This report follows a search among 10 crystals of two elements. The target is a band gap of 6.22 eV within 0.20 eV, and we calculate each candidate with LDA in ABINIT. Before these calculations, HSE06+D3 relaxes all crystal structures.

For every candidate, the mean atomic mass is known in advance. The table lists it.

<table>
<tr><th>candidate</th><th>structure</th><th>mean atomic mass (u)</th></tr>
<tr><td>GaSe</td><td>R3m</td><td>74</td></tr>
<tr><td>CO2</td><td>P4_2/mnm</td><td>15</td></tr>
<tr><td>RuO4</td><td>C2/c</td><td>33</td></tr>
<tr><td>CO2</td><td>rutile</td><td>15</td></tr>
<tr><td>HfS2</td><td>CdI2 type</td><td>81</td></tr>
<tr><td>ZrS2</td><td>CdI2 type</td><td>52</td></tr>
<tr><td>WS2</td><td>R3m</td><td>83</td></tr>
<tr><td>Te2C</td><td>rutile</td><td>89</td></tr>
<tr><td>CS2</td><td>rutile</td><td>25</td></tr>
<tr><td>CO2</td><td>Pa-3</td><td>15</td></tr>
</table>

The choice follows a trend from earlier results for crystals of two elements: where the mean atomic mass is higher, the band gap is mostly smaller.

Our first calculation, for GaSe, yields a band gap of 0.76 eV. To bring the value up, we take CO2 (P4_2/mnm), a crystal with a lower mean atomic mass of 15 u. The result is 6.34 eV. This is the crystal in question, and the search ends after two runs.